**Biaxial strain in the (001) plane as a control parameter for the maximum zone-centre phonon frequency without LO shift of FeN (zinc blende)**

This section determines which biaxial strain in the (001) plane brings the maximum zone-centre phonon frequency without LO shift of FeN (zinc blende) to 677 cm⁻¹ within 2 cm⁻¹, using PET-MAD-S 1.6 in UPET 0.3.1. Calculations are available only at -2.4, -1.2, 0, +1.2 and +2.4 %.

At 0 %, the starting point, the value is 667 cm⁻¹. The value falls short of the target, but one run alone does not reveal the direction to go. A second run at −1.2 % gives 676 cm⁻¹. With this result inside the tolerance, the search is complete.